To find which of 10 crystals with the rock-salt structure reaches an elastic constant C12 of 166.52 GPa, to within 6.00 GPa, the candidates go through AM05 calculations in SIESTA one at a time. The table shows the volume per atom for every candidate, taken from earlier calculations.

```
candidate	volume per atom (Å³)
NiH	6.158
YAs	23.897
PbSe	29.356
TaB	11.812
ZrN	11.844
KI	45.314
KCl	32.209
TiC	9.902
YSb	28.711
VN	8.510
```

A pattern from earlier results for crystals with the rock-salt structure helps here: those whose volume per atom is larger mostly have an elastic constant C12 that is lower. The search starts with KI, whose elastic constant C12 turns out to be 3.31 GPa. That is too low, so the next candidate should have a smaller volume per atom: TaB, at 11.812 Å³. It gives 88.18 GPa. The result lies below the target. We move to a crystal with a smaller volume per atom, NiH (6.158 Å³), and get 168.50 GPa. This crystal meets the target, and the search stops here.